Which of 11 crystals of space group Pa-3 has a density of 3.40 g/cm³, within 0.30 g/cm³? The density is calculated with WC in SIESTA, one candidate at a time. For guidance, the known mean atomic mass of each candidate appears in the following table.

| candidate | mean atomic mass (u) |
|---|---|
| CdSe2 | 90.12 |
| PbO2 | 79.73 |
| HgSe2 | 119.51 |
| PtAs2 | 114.97 |
| RuTe2 | 118.76 |
| PtN2 | 74.36 |
| PdAs2 | 85.42 |
| FeS2 | 39.99 |
| PtBi2 | 204.35 |
| MgO2 | 18.77 |
| PtSb2 | 146.20 |

Guiding the choice is a trend from earlier results for crystals of space group Pa-3: those with a higher mean atomic mass mostly have a higher density. With PtBi2 as the starting point, the result is 13.08 g/cm³. With the value too high, FeS2 is tried next for its lower mean atomic mass of 39.99 u. Result: 5.20 g/cm³. Above target, so the search moves to a lower mean atomic mass: MgO2 at 18.77 u gives 3.24 g/cm³. That matches the target of 3.40 g/cm³, so this is the crystal the search was looking for. Total: three runs.